Band gap as a criterion for choosing among crystals that contain barium

This entry searches 8 crystals that contain barium for a band gap of 3.2 eV, allowing a deviation of 0.2 eV. Each candidate is calculated separately with HSE06@PBE in GPAW. Before these calculations, the structures were relaxed with a different method, PBEsol.

The mean atomic mass is already known for each candidate and is listed below:

| candidate | structure | mean atomic mass (u) |
|---|---|---|
| BaHfAg2O4 | C2/m | 74.4 |
| Ba3Na3BiP2 | P-6 | 83.5 |
| Ba2CaMoO6 | I4/m | 50.7 |
| BaSrZrSnO6 | P4_2/mmc | 53.1 |
| BaAl2B2O7 | R32 | 27.1 |
| BaSrPbF6 | P3m1 | 60.7 |
| Ba2CdHgO4 | Pmn2_1 | 81.5 |
| Ba2WPbO6 | I4/m | 76.2 |

The selection is guided by a trend found earlier for crystals that contain barium: those with a higher mean atomic mass tend to have a smaller band gap.

Starting with Ba2CaMoO6, one obtains a band gap of 4.1 eV.

A higher mean atomic mass is called for, as the last value was too high. For BaSrPbF6, with a mean atomic mass of 60.7 u, the calculation gives 6.2 eV.

The result for BaSrPbF6 moved away from the target, contrary to the rule of thumb. The mean atomic mass is therefore not the only factor, and the search continues. As the result exceeds the target, the next candidate should have a higher mean atomic mass. Ba3Na3BiP2, with 83.5 u, gives 1.1 eV.

The last two results, joined by a straight line, suggest a mean atomic mass of about 74.1 u. Among the candidates not yet calculated, BaHfAg2O4 (74.4 u) is closest. It gives 3.3 eV.

This crystal is the one sought, and the search concludes after four runs.